Setting the strain along [100] under uniaxial stress to obtain a given transverse strain for AlIn2As3 (Pm)

Calculations with r2SCAN in VASP locate the strain along [100] under uniaxial stress at which the transverse strain of AlIn2As3 (Pm) comes to 0.70 %, accepting a deviation of 0.06 %. We compute this quantity only at -2.4, -1.2, +1.2 and +2.4 %.

The search begins at +1.2 %, which yields −0.31 %.

So far the value is too low. The known trend that a crystal that is stretched in one direction usually shrinks across it points toward −2.4 %, and the run there produces 0.66 %. This result lies within the tolerance, and the search ends.